For GeO2 (Pbcn), which share of Ge replaced by Ti gives a lattice parameter a of 4.4856 Å? A result within 0.0080 Å counts. We find out with rigid-ion Morse in LAMMPS. Only a fixed set of settings can be run: 0, 25, 50, 75 and 100 %.

The first run, at 75 %, gives 4.5286 Å. Too high. We do not yet know which way the setting should move. A second run at 100 % gives 4.5674 Å. A straight line through the last two points meets the target at roughly 47 %. So we try 50 % next. The result is 4.4910 Å. That falls within the tolerance. We are done after three runs.